Our search covers 10 crystals that contain oxygen. The target is an effective electron mass of 0.58 mₑ with a tolerance of 0.05 mₑ. Each step is one calculation with AM05 in SIESTA 5.4.2. The atomic positions and cell shapes had already been relaxed with PBEsol. The present calculations start from those structures. For every candidate, the band gap is already known from earlier calculations. Here they are.

| candidate | structure | band gap (eV) |
|---|---|---|
| Ba3HfTi2O9 | Amm2 | 2.087 |
| MgGa4CdO8 | F-43m | 2.341 |
| Y3AlO6 | R3 | 4.674 |
| ScAuO2 | P6_3/mmc | 1.866 |
| La4SeSO12 | C2 | 3.761 |
| ZrTiPb2O6 | R3m | 2.569 |
| BaHfAl2O6 | Imm2 | 3.796 |
| SrZr2PbO6 | I-42m | 3.354 |
| YTaO4 | P2/c | 3.928 |
| InAgGe2O6 | R-3 | 1.089 |

We can make use of earlier results for crystals that contain oxygen. In those, the band gap and the effective electron mass mostly rise together, so a larger band gap points to a larger effective electron mass.

The first candidate is InAgGe2O6, which gives 0.30 mₑ. We are below the target, so the next crystal should have a larger band gap. ScAuO2 fits, with 1.866 eV, and gives 0.59 mₑ. This is within the tolerance of the target, so this crystal is the one we were looking for.